Search among films with (11-20) faces for a set electron affinity

Goal: among 12 films with (11-20) faces, find one with an electron affinity of 2.20 eV (tolerance 0.08 eV). Each candidate is calculated separately in GPAW 26.7.0 at the PBE0@PBE level. Relaxation of the structures was done separately, with PBE, before the runs listed here.

From previous calculations, the band gap of each candidate is listed below.

| candidate | crystal structure | film | band gap (eV) |
|---|---|---|---|
| ZrCdSeC(11-20) | P3m1 | 8.0 Å | 2.17 |
| YAl2InN4(11-20) | P3m1 | 8.5 Å | 3.04 |
| SiC(11-20) | wurtzite | 7.7 Å, H-capped | 4.74 |
| GaInP2(11-20) | R3m | 6.1 Å | 1.88 |
| LaLuO3(11-20) | – | 8 Å, La at the surface | 5.06 |
| YAlO3(11-20) | R-3c | 10.6 Å | 6.38 |
| CdTe(11-20) | wurtzite | 11.7 Å | 2.72 |
| HfAlN2F(11-20) | P-6m2 | 8.3 Å | 2.34 |
| Si5Ge(11-20) | P3m1 | 7.8 Å, H-capped | 2.51 |
| Al2GaSb3(11-20) | P3m1 | 8.8 Å | 1.94 |
| Sr3Ca2PbCl12(11-20) | – | 8 Å, Ca at the surface | 6.05 |
| InAlSb2(11-20) | R3m | 4.5 Å | 2.43 |

Choice of candidate uses a trend from earlier results: among films with (11-20) faces, those with a larger band gap mostly have a smaller electron affinity.

1. Starting with GaInP2(11-20), the electron affinity comes out at 4.17 eV.
2. The result is above target. Next comes SiC(11-20), whose band gap is larger at 4.74 eV, and it gives 1.40 eV.
3. To bring the value up, CdTe(11-20) is chosen (band gap 2.72 eV, smaller). Result: 3.48 eV.
4. Since the value is too high, a crystal with a larger band gap is chosen next. This is YAl2InN4(11-20), with 3.04 eV, and it gives 2.50 eV.

After four runs, still no crystal found. Target: 2.20 eV. Going by the results and the search rule, the band gap of the wanted crystal should lie between 3.04 eV and 4.74 eV. None of the remaining candidates lies there. The nearest result was that of YAl2InN4(11-20), 2.50 eV.